Here the question is which of 11 crystals that contain tin reaches a minimum direct gap of 1.4 eV, give or take 0.1 eV. The minimum direct gap is computed for one candidate at a time, with optB86b-vdW in VASP 6.6.1. The structures were not relaxed with the method used for these calculations. They come from an earlier relaxation with PBEsol.

Each candidate is listed with its mean atomic mass, which is known beforehand.

| candidate | structure | mean atomic mass (u) |
|---|---|---|
| GeSnTe2 | Cm | 111.6 |
| Ge2SnO6 | C222 | 40.0 |
| Mg2SnO4 | P-3m1 | 33.0 |
| GeSnSeS3 | P1 | 61.1 |
| Mg5Sn2O7 | C2/m | 33.6 |
| Tl2SnPbIBr5 | Pmmm | 126.1 |
| Si2Ge2Sn | Cm | 64.0 |
| SnO2 | Pbcn | 50.2 |
| Si3SnO8 | R3m | 27.6 |
| SnC2O6 | C222 | 26.5 |
| Ba2GeSnO6 | P4/mmm | 56.2 |

The choice is guided by earlier results for crystals that contain tin, in which a higher mean atomic mass mostly goes with a smaller minimum direct gap.

The search begins with Ba2GeSnO6, for which the minimum direct gap is 0.6 eV. Because the last result is too low, the next choice is Si3SnO8, a crystal with a lower mean atomic mass (27.6 u). It gives 3.2 eV. A linear estimate from the last two results places the target near a mean atomic mass of 47.4 u. The nearest remaining candidate is SnO2 (50.2 u), which yields 1.3 eV. This crystal meets the target within the tolerance, and no further candidates need to be checked.